The question is which biaxial strain in the (001) plane brings the volume per atom of TaWCN (Pm) to 11.21 Å³, within 0.03 Å³. Runs with SevenNet-0 in SevenNet 0.13.0 are used to find it. Each calculation must use one of the settings 0, +1.5, +3 and +4.5 %. Settings outside this list are not available.

Starting at +4.5 %, the calculation returns 11.64 Å³. The last result was too high. The correction follows from the fact that stretching a crystal usually gives it more volume. The next run was made at +1.5 %. This gave 11.20 Å³.

This value is within the tolerance. The search ends after two runs. Interpolation between the calculated points gives about +1.57 % for exactly 11.21 Å³.